## The density of La3TaO7 (Cmcm) as a function of share of La replaced by Y

We look for the share of La replaced by Y that brings the density of La3TaO7 (Cmcm) to 7.137 g/cm³, to within 0.040 g/cm³, calculating with r2SCAN in VASP. Only the settings 0, 16.7, 66.7, 83.3 and 100 % were available for the calculations.

The search begins at 100 %, with a result of 6.445 g/cm³. Our first run used the outermost setting there is, and the value it gave is too low. That leaves just one side to explore, so we move on to 66.7 %, which yields 6.721 g/cm³. A linear estimate from the last two runs puts the target near 17 %, so we run at 16.7 %, the closest setting available, and get 7.041 g/cm³. From the last two runs, a linear estimate gives about 2 %. We take the nearest available setting, 0 %, and obtain 7.149 g/cm³. That is close enough to the target of 7.137 g/cm³, and the search stops after four runs.